For BeO (P4_2/mnm), the question is which share of O replaced by S brings the lattice parameter c to 2.704 Å, within 0.040 Å. Runs with PBEsol in VASP settle it. We are restricted to the settings 0, 25, 87.5 and 100 %, since these are the only ones for which calculations can be run.

The search starts at 100 %, where the calculation gives 3.444 Å.

A value that is too high at the very edge of the range leaves only one side to search. Of the settings on that side, 25 % comes next. It gives 2.877 Å.

The last two runs, joined by a straight line, point to roughly 2 %. At 0 %, the nearest available setting, the result is 2.690 Å.

This lies within the tolerance of the target, so the search ends after three runs.

The table below lists every run described above, in the order in which it was made.

| share replaced (%) | c (Å) |
|---|---|
| 100 | 3.444 |
| 25 | 2.877 |
| 0 | 2.690 |